### Finding the biaxial strain in the (001) plane that gives Al3Ag (P4/mmm) the wanted mean nearest-neighbour distance

The question is simple to state: what biaxial strain in the (001) plane gives Al3Ag (P4/mmm) a mean nearest-neighbour distance of 2.852 Å, to within 0.003 Å? Calculations with PBE in VASP provide the answer. I can only run the calculation at the following settings: -3, -2, -1 and 0 %.

At 0 % the calculation gives 2.861 Å.

My result is too high at this point. Since stretching a crystal usually moves its atoms apart, the next setting should be -1 %. It gives 2.851 Å.

This result lies within the tolerance of the target value, so no further run is needed.

To hit 2.852 Å exactly, interpolation between the runs points to about -0.90 %.